The task is to find the pressure at which LiCl (rock salt) has a melting point of 1247.03 K, within 30.00 K. I use r2SCAN calculations in VASP 6.6.1 for it. A machine-learned potential gave a first melting point, which was then corrected to r2SCAN. Keep in mind that the setup allows 0, 1.5, 3 and 6 GPa and nothing else.

Starting at 3 GPa, I get a value of 1330.41 K.

The value lies above the target. To find the direction, I add a run at 6 GPa, which gives 1661.66 K.

That step takes me further from the target. I go the other way to 1.5 GPa and get 1158.74 K.

Although 1247.03 K falls between the results for the neighbouring settings 1.5 GPa and 3 GPa, neither of them comes within the tolerance, so the search ends without a match. Of the two, 3 GPa comes closest with 1330.41 K, and interpolating linearly between them puts the target near 2.3 GPa.

The table below lists all the runs I describe above, in the order I ran them.

```
pressure (GPa),melting point (K)
3,1330.41
6,1661.66
1.5,1158.74
```